Using VASP with r2SCAN+D3(BJ), candidates among 10 crystals of space group Imm2 that contain nitrogen are calculated one by one until one has a formation energy of 0.409 eV/atom, within 0.040 eV/atom.

Earlier calculations give the volume per atom of each candidate:

<table>
<tr><th>candidate</th><th>volume per atom (Å³)</th></tr>
<tr><td>AlB3As2N2</td><td>15.01</td></tr>
<tr><td>InB3As2N2</td><td>15.74</td></tr>
<tr><td>InB7N8</td><td>10.25</td></tr>
<tr><td>AgNO2</td><td>12.92</td></tr>
<tr><td>ScB3N4</td><td>10.53</td></tr>
<tr><td>InB3N4</td><td>11.36</td></tr>
<tr><td>AgS2N</td><td>17.72</td></tr>
<tr><td>AgSe2N</td><td>19.97</td></tr>
<tr><td>GaB7N8</td><td>9.73</td></tr>
<tr><td>GaB3As2N2</td><td>15.51</td></tr>
</table>

Among crystals of space group Imm2 that contain nitrogen, a larger volume per atom mostly goes with a higher formation energy, according to earlier results. The choice follows this.

1. For AgNO2, taken first, the formation energy is -0.168 eV/atom.
2. The result lies below the target. The next candidate therefore has a larger volume per atom: InB3As2N2, at 15.74 Å³, which gives 0.249 eV/atom.
3. Linear estimate: target at a volume per atom near 16.82 Å³. Of the remaining candidates, AgS2N at 17.72 Å³ comes closest. Result: 0.436 eV/atom.

This is the crystal that was looked for, so the search stops here.